Aim: among 12 crystals that contain tin, find one with a band gap of 2.003 eV, within 0.200 eV. Candidates are calculated one by one with optB88-vdW in VASP 6.6.1. Geometries come from an earlier relaxation with PBEsol. Listed below, the mean atomic mass of every candidate, known beforehand.

\begin{tabular}{lrr}
\hline
candidate & structure & mean atomic mass (u) \\
\hline
ZrHfSn2O8 & P-1 & 52.93 \\
Ba2ZrSnO6 & Fm-3m & 58.06 \\
CuAuSn2 & Pnnm & 124.48 \\
Zr2SnPbO6 & P4/mmm & 60.44 \\
Si2SnPbC2 & Imm2 & 67.68 \\
TaSi2SnC2 & Imm2 & 63.31 \\
Si6GeSnC4 & P1 & 33.99 \\
Sr2TiSnO6 & I4/m & 43.78 \\
CdAg5Sn2 & Pmm2 & 111.15 \\
CsRbSnF6 & P3m1 & 50.12 \\
SrSnS3 & R3m & 60.50 \\
SiGe4SnN8 & Pm & 39.24 \\
\hline
\end{tabular}

Among crystals that contain tin, those with a higher mean atomic mass have mostly had a smaller band gap in earlier results. The choice follows this trend. Starting with Sr2TiSnO6, the band gap comes out as 3.067 eV. A higher mean atomic mass should lower the result. Candidate Ba2ZrSnO6 (58.06 u) gives 4.166 eV. The result for Ba2ZrSnO6 moved away from the target, against the rule of thumb. The mean atomic mass is not all that counts. Since the value is above the target, Si2SnPbC2 follows, with its higher mean atomic mass of 67.68 u. It gives 0.000 eV. A linear estimate through the last two points gives a mean atomic mass of about 63.05 u. Candidate TaSi2SnC2 (63.31 u) is nearest and gives 0.000 eV. Being below the target, this result points to a crystal with a lower mean atomic mass. Zr2SnPbO6, whose mean atomic mass is 60.44 u, gives 2.134 eV. The target was 2.003 eV, and this crystal meets it. Search stopped after five runs.